**Looking for a crystal with a chosen density among crystals of space group I2_12_12_1**

In this part I wanted to find out which of 12 crystals of space group I2_12_12_1 has a density of 4.46 g/cm³, within 0.10 g/cm³. I calculated the density for one candidate at a time with PET-MAD-S 1.6 in UPET 0.3.1. Since the mean atomic mass was already available for all candidates, I collected it in this table.

| candidate | mean atomic mass (u) |
|---|---|
| LaTiNO2 | 46.56 |
| BeGeAsP | 46.88 |
| GaAgSeS | 72.16 |
| GeSeS | 61.22 |
| InAg5AuSn | 121.23 |
| CdPbAsP | 106.38 |
| CdGeAsP | 72.73 |
| HgSiSbAs | 106.34 |
| CdSnBiSb | 140.47 |
| LiGaAsCl | 46.76 |
| CdSnAsP | 84.25 |
| AlAgSeS | 61.47 |

For crystals of space group I2_12_12_1, earlier results suggest that the density is mostly higher when the mean atomic mass is higher. I used this rule to pick candidates.

1. I began the search with GeSeS and obtained 3.89 g/cm³.
2. The value was too low. I therefore picked GaAgSeS, with a higher mean atomic mass of 72.16 u, and got 5.19 g/cm³.
3. A straight line through the last two results puts the target at a mean atomic mass of about 66.02 u. Of the candidates left, AlAgSeS (61.47 u) comes nearest, and it gave 4.47 g/cm³.

I took this crystal as the answer, having made three runs.